## Searching crystals of two elements for a target elastic constant C44

Which of 11 crystals of two elements has an elastic constant C44 of 15.4 GPa, within 2.0 GPa? The elastic constant C44 is calculated for one candidate at a time with TPSS in VASP.

Known from earlier work, the mean nearest-neighbour distance of each candidate is shown below.

\begin{tabular}{lrr}
\hline
candidate & structure & mean nearest-neighbour distance (Å) \\
\hline
SnSe & rock salt & 3.02 \\
KI & rock salt & 3.62 \\
SnTe & rock salt & 3.19 \\
AlSb & zinc blende & 2.69 \\
BaI2 & fluorite & 3.61 \\
NaBr & rock salt & 3.01 \\
MgAg3 & Cu3Au type & 2.91 \\
InAs & zinc blende & 2.67 \\
AlAs & zinc blende & 2.47 \\
AlSb & wurtzite & 2.69 \\
CdSe & zinc blende & 2.69 \\
\hline
\end{tabular}

Earlier results for crystals of two elements show that those with a larger mean nearest-neighbour distance mostly have a lower elastic constant C44. This guides the choice among the candidates.

First comes AlAs, whose elastic constant C44 is 53.1 GPa.

Since the value exceeds the target, SnSe follows, with a larger mean nearest-neighbour distance of 3.02 Å. It yields 16.4 GPa.

With a value this close to the target of 15.4 GPa, this crystal is the answer, found after two runs.